Target: a volume per atom of 12.679 Å³, within 0.300 Å³, among 11 crystals of space group P2/m. Method: PBEsol in Quantum ESPRESSO 7.5, one candidate per run. Known values of the mean atomic mass for the candidates are as follows.

```
candidate,mean atomic mass (u)
Li2TiCoO4,23.08
Y2ScInN4,49.20
Hf2TiN2,86.57
HfNb7N8,58.81
Zr3Hf5N8,79.89
Hf3Ti3CN5,63.43
NiPdTe2Se2,96.38
Ta3Nb,158.94
Y3Sc2InN6,46.29
ScAlCu2O4,32.88
LaScO3,46.37
```

Earlier results for crystals of space group P2/m show that those with a higher mean atomic mass mostly have a larger volume per atom. This guides the choice of the next candidate.

The first candidate is HfNb7N8, with a volume per atom of 10.621 Å³.

The value is too low, so the search turns to a higher mean atomic mass: Zr3Hf5N8, at 79.89 u, gives 11.528 Å³.

Joining the last two results by a straight line gives a mean atomic mass of roughly 106.64 u for the target. The nearest candidate left is NiPdTe2Se2 (96.38 u), and it gives 20.867 Å³.

A straight line through the last two results puts the target at a mean atomic mass of about 81.92 u. Of the remaining candidates, Hf2TiN2 comes nearest (86.57 u), and it gives 12.752 Å³.

This value satisfies the tolerance, and the search among the crystals stops with this one.